Using GPAW at the PBE+D3 level, we search for the share of Ga replaced by Al that brings the lattice parameter a of LiGaO2 (P4/mmm) to 2.933 Å within 0.005 Å. Runs are available at 0, 33.3, 66.7 and 100 % and at no intermediate values.

A first calculation at 100 % returns 2.858 Å. Here the first setting, taken from one end of the range, gave too low a result. Consequently, the search moves to 33.3 %, which gives 2.935 Å. This lies within the tolerance of the target, so the search ends after two runs. Between the runs, interpolation puts exactly 2.933 Å at approximately 35.0 %.